Among 12 crystals that contain arsenic, we searched for one with a shear modulus of 22.5 GPa to within 1.0 GPa. Each candidate was calculated in turn with PBE+D3(BJ) as implemented in CP2K 2026.2.

Earlier calculations provide the mean nearest-neighbour distance for every candidate. These values are given in the following table.

| candidate | structure | mean nearest-neighbour distance (Å) |
|---|---|---|
| B2SbAs | P-4m2 | 2.1387 |
| CdSnAs2 | I-42d | 2.6467 |
| Al4SbAs2P | Pm | 2.4431 |
| MgTl2As2 | R-3m | 2.8225 |
| GaInSbAs | R3m | 2.6223 |
| Cd2AsCl | P3m1 | 2.6265 |
| InBAs2 | P-4m2 | 2.2832 |
| Sr3BiAs | Pm-3m | 3.1577 |
| SrAgAs | P6_3/mmc | 2.8520 |
| Sn2AsP | P4/mmm | 2.8309 |
| Al3Ga3Sb3As2P | P31m | 2.4793 |
| AlIn2As3 | I-4m2 | 2.5629 |

Among crystals that contain arsenic, a larger mean nearest-neighbour distance mostly goes with a lower shear modulus, according to earlier results. We use this to guide the search.

Al4SbAs2P was calculated first and gave a shear modulus of 39.8 GPa.

The last result exceeded the target. We therefore moved to a larger mean nearest-neighbour distance and calculated Cd2AsCl (2.6265 Å), obtaining 6.4 GPa.

The last two results define a straight line that reaches the target at a mean nearest-neighbour distance of about 2.5381 Å. The nearest remaining candidate, AlIn2As3 with 2.5629 Å, gave 29.8 GPa.

A linear estimate from the last two results places the target near a mean nearest-neighbour distance of 2.5827 Å. The closest remaining candidate is GaInSbAs (2.6223 Å), which gave 22.7 GPa.

It is therefore the crystal that was looked for. The search required four runs.